# Which pressure brings AlP (zinc blende) to the wanted linear thermal expansion coefficient at 300 K?

We calculate the linear thermal expansion coefficient at 300 K of AlP (zinc blende) with PET-OMAD-S in UPET at several values of the pressure, and stop when it reaches 2.71 ×10⁻⁶/K within 0.10 ×10⁻⁶/K. We restrict the search to 0, 1.5, 3 and 6 GPa, since the setup allows runs at these settings only.

We begin with a run at 3 GPa, which gives 1.70 ×10⁻⁶/K. We are below the target, but one result cannot show the direction. A second run at 0 GPa gives 2.76 ×10⁻⁶/K. We meet the target of 2.71 ×10⁻⁶/K at 0 GPa, with 2.76 ×10⁻⁶/K. This takes two runs altogether.